What biaxial strain in the (0001) plane gives Al2AsP (R3m) a strain normal to the plane of −0.937 %, within 0.100 %? PBEsol calculations in ABINIT 10.8.3 provide the answer. The choice is limited to -2.4, -1.2, +1.2 and +2.4 %, since runs are possible only there.

The search starts at −2.4 %, which gives 1.379 %. +1.2 % comes next and gives −0.637 %. It was chosen because the value so far is too high and a crystal that is stretched in a plane usually gets thinner across it. Continuing in the same direction, a run at +2.4 % gives −1.248 %. The search ends without a match. Settings +1.2 % and +2.4 % are neighbours whose results enclose −0.937 %, yet both miss the tolerance. The best available is +1.2 % (−0.637 %), and interpolating between the two gives about +1.8 %.